Searching among crystals of space group P4/mmm for a given density

The task is to find, among 9 crystals of space group P4/mmm, one whose density is 8.147 g/cm³ within 0.300 g/cm³. Candidates are calculated one by one with PBE, using VASP.

As a guide, the known mean atomic mass of each candidate is collected in the table that follows.

```
candidate	mean atomic mass (u)
Al2NiRu	53
Sr2RuPbO6	58
Ru2Si5	49
Ni2PdPt	105
Hf2CN	96
Ca2TiNbO6	32
TaHO2	53
CoNiSi2	43
NaZr2BiO6	51
```

Within crystals of space group P4/mmm, earlier results show the density mostly rising as the mean atomic mass does, so that a higher mean atomic mass points to a higher density. This guides the selection.

A first calculation, for Ca2TiNbO6, yields a density of 4.240 g/cm³.

Being too low, the value points to a higher mean atomic mass. Accordingly, Hf2CN (96 u) is calculated next, giving 13.146 g/cm³.

A linear estimate from the two latest results places the target near a mean atomic mass of 60 u. Among the remaining candidates, Sr2RuPbO6 (58 u) is closest, and its result is 6.624 g/cm³.

No further candidate remains whose mean atomic mass lies between 58 u and 96 u, the range in which the results so far and the rule of the search locate a crystal with 8.147 g/cm³. The best approach to it was made by Sr2RuPbO6, at 6.624 g/cm³, and the search is concluded.